# Search over pressure for a target volume per atom in CdO (CsCl type)

Below, the pressure is varied for CdO (CsCl type) until its volume per atom lies within 0.040 Å³ of 11.780 Å³. The calculations were done in VASP with r2SCAN. Keep in mind that runs exist for 0, 3, 6 and 12 GPa only.

The search begins with a run at 0 GPa. The result is 12.193 Å³. We know that pressure lowers the volume per atom. With the value too high, the next run uses 6 GPa and gives 11.761 Å³. This is within the tolerance, so the search stops here.